Goal: a transverse speed of sound of 2.76 km/s, with a tolerance of 0.10 km/s. Candidates: 11 crystals of space group Amm2. Method: PBEsol in the unnamed plane-wave code, one crystal per run. Below, the volume per atom of each candidate, taken from earlier calculations.

| candidate | volume per atom (Å³) |
|---|---|
| Ag5S4NCl2 | 19.01 |
| ZrMo3CN3 | 10.43 |
| Al3Fe2Ni3 | 11.49 |
| Al4SiSnO10 | 10.15 |
| Ta2NbCN2 | 11.45 |
| Sr2NbBiO6 | 22.87 |
| Ti2TaPd3Ge3 | 15.32 |
| BaNa3Sr2P3 | 25.63 |
| TiTa2N3 | 10.29 |
| TiTaGe2 | 16.11 |
| Ta5V3N8 | 9.73 |

For crystals of space group Amm2, a larger volume per atom has mostly come with a lower transverse speed of sound in earlier results, and the choice uses this.

Ta5V3N8 comes first, with a transverse speed of sound of 4.22 km/s. To bring the value down, the next candidate has a larger volume per atom: Ag5S4NCl2 (19.01 Å³). It returns 1.60 km/s. The last two points suggest, on a straight line, a volume per atom of about 14.90 Å³. With 15.32 Å³, Ti2TaPd3Ge3 is the closest remaining choice, giving 2.88 km/s. Joining the last two results by a straight line points to a volume per atom of roughly 15.67 Å³. TiTaGe2 lies nearest with 16.11 Å³ and yields 2.22 km/s. No match was found. Given the rule that guided the search and the values found so far, the volume per atom of the wanted crystal should fall between 15.32 Å³ and 16.11 Å³. Every untried candidate lies outside that range. The nearest value came from Ti2TaPd3Ge3, at 2.88 km/s.